Our task is to find a crystal. It should have a density of 5.537 g/cm³, within 0.200 g/cm³. The candidates are 10 crystals of space group I4/mmm, and we calculate them one by one with LDA in GPAW 26.7.0. Here are the candidates with their mean atomic mass. These values are known in advance.

| candidate | mean atomic mass (u) |
|---|---|
| CaRu2P2 | 60.83 |
| CuAgSn | 96.71 |
| NbAl3 | 43.46 |
| TaAl3 | 65.47 |
| Sr2Hg | 125.28 |
| ScCo2Si2 | 43.80 |
| C | 12.01 |
| VAl3 | 32.97 |
| VMo2 | 80.95 |
| Li2CN2 | 10.78 |

Here is a useful pattern from earlier results. Among crystals of space group I4/mmm, the density is mostly higher when the mean atomic mass is higher. This guides the search.

Let us begin with Li2CN2. Its density is 1.595 g/cm³. The result is below what we want. We turn to CaRu2P2, which has a higher mean atomic mass of 60.83 u. Its calculation gives 6.582 g/cm³. By a straight line through the last two points, the target lies near 50.34 u in mean atomic mass. ScCo2Si2 (43.80 u) is nearest and gives 5.610 g/cm³. This crystal fits. The search is over.